The biaxial strain in the (0001) plane giving CaLiGa (P-6m2) a density of 2.840 g/cm³ (within 0.004 g/cm³) is sought. Each run uses r2SCAN in VASP 6.6.1. Runs are available only at -2.4, -1.6, -0.8 and 0 %.

The first calculation, at 0 %, gives 2.784 g/cm³.

Because stretching a crystal usually lowers its density, a value that is too low calls for a step toward -1.6 %. Run at -1.6 %: 2.843 g/cm³.

That meets the tolerance. No further runs needed.